At which pressure does the density of WS3 (P4/nmm) reach 4.25 g/cm³, within 0.01 g/cm³? We answer this with PBE+D3(BJ) calculations in VASP 6.6.1. Runs can be carried out at 0, 0.5, 1 and 2 GPa but not in between or beyond these settings.

The search begins at 0.5 GPa, with a result of 4.19 g/cm³. So far the value is too low. Since pressure raises the density, the next run moves to the side that this points to, with 1 GPa, and gives 4.26 g/cm³. This is close enough to the target of 4.25 g/cm³, within the tolerance, and the search ends after two runs.